## Which pressure gives NbN (NiAs type) the lattice parameter a we want

Take NbN (NiAs type). Which pressure gives it a lattice parameter a of 2.9541 Å, to within 0.0030 Å? We'll find out by running PBE in VASP 6.6.1. We can't pick any setting we like. We can run at 0, 5, 10, 15 and 20 GPa, and only there.

We start at 0 GPa. That gives 2.9822 Å.
So far the value is too high. We know that pressure usually shortens the lattice parameters. So the next setting is 10 GPa. It gives 2.9530 Å.
Close enough to 2.9541 Å. We can stop.
Between the runs, an interpolation puts exactly 2.9541 Å near 9.62 GPa.